# Finding the biaxial strain in the (0001) plane that gives GaP (wurtzite) a wanted strain normal to the plane

Using PBEsol in the unnamed code, the strain normal to the plane of GaP (wurtzite) is calculated at several values of the biaxial strain in the (0001) plane until it comes to −0.302 %, within 0.060 %. The calculations are limited to -1.5, -0.75, +0.75 and +1.5 %, and no other settings are possible.

The first run, at −0.75 %, gives 0.292 %. The value so far is too high. Since a crystal that is stretched in a plane usually gets thinner across it, the next setting should lie on the side that corrects this, so the next run uses +0.75 %. It gives −0.280 %. Since this lies within the tolerance, the setting is accepted and the search ends.